## InP (zinc blende): adjusting share of P replaced by Sb to obtain a required density

The density of InP (zinc blende) is to be brought to 5.67 g/cm³, within 0.05 g/cm³, by adjusting the share of P replaced by Sb. All runs use PET-OMAD-S in UPET 0.3.1. The runs were restricted to 0, 25, 50, 75 and 100 %, and no other settings can be evaluated.

A first calculation is made at 50 %, with the result 5.34 g/cm³. The value falls short of the target, and one run alone does not indicate the direction of change. A second run at 25 % yields 5.09 g/cm³. A linear estimate from the last two results places the target near 83 %. At 75 %, the closest setting available, the value is 5.54 g/cm³. From the last two runs, a linear estimate puts the target at approximately 89 %. The nearest setting that can be used is 100 %, which gives 5.68 g/cm³. The value is sufficiently close to the target of 5.67 g/cm³, and the search is complete after four runs.